The aim is to find the share of Pb replaced by Ge at which the mean nearest-neighbour distance of ZnPbO2 (single layer) reaches 2.062 Å, within 0.004 Å. This is determined with PBE calculations in GPAW 26.7.0. Runs are available at 0, 25, 50, 75 and 100 % and at no intermediate or further settings.

The run at 25 % is the first and gives 2.080 Å. The first value exceeds the target. To find which way to go, 75 % is tried next, which gives 2.036 Å. A linear estimate from the last two results gives about 45 %. The closest setting that can be used is 50 %, and it gives 2.063 Å. This meets the target within the tolerance. The search stops here, with three runs made in total.